At which biaxial strain in the (100) plane does the band gap of NaLiMg2F6 (Amm2) come to 12.70 eV, within 0.02 eV? Calculations with GLLB-SC in GPAW are used to answer this. Before these calculations, the crystal structures were relaxed with r2SCAN. Calculations are available only at the following settings: -2, -1, 0, +1 and +2 %.

The first setting tried is 0 %, and the value there is 12.90 eV. Too high so far. To find out which way to move, a second run is made at +2 %, and it yields 12.71 eV. The result agrees with the target of 12.70 eV within the tolerance, so the search stops here.